Which biaxial strain in the (100) plane gives YCrO3 (Pnma) a density of 5.685 g/cm³, within 0.010 g/cm³? We find out by calculation with PBE in VASP. Runs are available only at -2, -1, 0, +1 and +2 %.

At 0 %, the first run yields 5.621 g/cm³. At this point the value is too low. A known fact helps here: stretching a crystal usually lowers its density. It points the search toward -1 %. The value for -1 % is 5.685 g/cm³. This falls within the tolerance. No further runs are needed.